I want the biaxial strain in the (0001) plane at which the volume per atom of VMn4Cr2W (R-3m) reaches 11.62 Å³, within 0.01 Å³. I calculate it with PBEsol in VASP 6.6.1. My choice is limited to 0, +0.75, +1.5 and +2.25 %.

I start at 0 %. It gives 11.53 Å³. Current result: too low. Because stretching a crystal usually gives it more volume, the next setting is +0.75 %. It gives 11.62 Å³. This is close enough to 11.62 Å³. The search ends after two runs.